On finding a specified maximum zone-centre phonon frequency without LO shift among crystals that contain tantalum

Calculations with PET-OMAD-S in UPET are used to find, among 9 crystals that contain tantalum, one with a maximum zone-centre phonon frequency without LO shift of 340.4 cm⁻¹ within 10.0 cm⁻¹. Each calculation treats a single candidate.

From earlier calculations, the bulk modulus of the candidates is as follows.

```
candidate,structure,bulk modulus (GPa)
Ta3NbC4,C2/m,299.5
Ta3Nb3Ge2,R32,170.3
Hf4Ta5NbSi6,P3,169.8
HfTaN,P31m,218.7
Ta5NbC3N3,Amm2,280.0
HfTaC2,Cm,269.1
TiTaSiGe,Pmm2,150.0
Hf2Ta2CN3,P-6m2,282.1
Hf2Ta2NbC5,Imm2,269.1
```

In earlier results for crystals that contain tantalum, the bulk modulus and the maximum zone-centre phonon frequency without LO shift mostly rise together, a higher bulk modulus corresponding to a higher maximum zone-centre phonon frequency without LO shift. This trend directs the search.

Ta3NbC4 is calculated first and gives 694.5 cm⁻¹.

Since the value is too high, the search moves to a lower bulk modulus and takes Ta3Nb3Ge2 (170.3 GPa), which yields 245.4 cm⁻¹.

A straight line through the last two results places the target at a bulk modulus of about 197.6 GPa. Of the remaining candidates, HfTaN comes nearest (218.7 GPa), and it gives 569.5 cm⁻¹.

The three runs made did not yield the wanted crystal. Its bulk modulus is expected to lie between 170.3 GPa and 218.7 GPa, an estimate based on the results so far and on the rule that directed the search. Every untried candidate lies outside this interval. The closest value obtained was 245.4 cm⁻¹, for Ta3Nb3Ge2.